The question is this. At which biaxial strain in the (001) plane does the volume per atom of NiPtGe2 (Pmc2_1) reach 14.772 Å³, within 0.030 Å³? We answer it with calculations using PET-MAD-S 1.6 in UPET. Runs can only be made at -2.4, -1.2, 0, +1.2 and +2.4 %.

The search begins at 0 %, and this run gives 14.854 Å³. Here the result is too high. Since stretching a crystal usually gives it more volume, we can tell where to look rather than guess. The next run uses −2.4 %, and it yields 14.574 Å³.

Drawing a straight line through the last two results, we expect the target near −0.7 %. We run at −1.2 %, the closest setting available, and obtain 14.712 Å³. The search ends without a match. The results for −1.2 % and 0 % bracket 14.772 Å³, yet neither falls within the tolerance. We keep −1.2 % as the closest, at 14.712 Å³. A linear estimate places the target near −0.7 %.